# Finding the pressure that gives AlB5N6 (P3m1) a desired band gap

Calculations with G0W0@PBE in VASP 6.6.1 are used to determine the pressure at which AlB5N6 (P3m1) reaches a band gap of 4.651 eV, allowing a deviation of 0.006 eV. The geometries were not relaxed anew here, but taken from an earlier relaxation with PBEsol. Calculations are available only at 0, 3, 6 and 9 GPa, so the answer can be given only in terms of these settings.

The first setting tried is 0 GPa, which gives 4.727 eV. With the first run at one end of the range producing a value that was too high, only settings lying on one side were left to examine. Of these, 6 GPa came next, and the result was 4.650 eV. The result is thus within the tolerance, which concludes the search after two runs.